Zn2PI (R3m): number of layers required for a target band gap

The task is to find the number of layers that brings the band gap of Zn2PI (R3m) to 1.45 eV, within 0.01 eV, with r2SCAN+D3(BJ) calculations in VASP 6.6.1. The crystal structures had been relaxed beforehand with PBE+D3(BJ). No settings other than 1, 2, 3 and 4 layers were accessible to the calculations.

A first calculation at 1 layer gives 1.62 eV.
The first run, at the extreme end of the available settings, gives a value above the target, so only the settings on one side remain. The next is 2 layers, which gives 1.45 eV.
This is close enough to the target, and two runs suffice.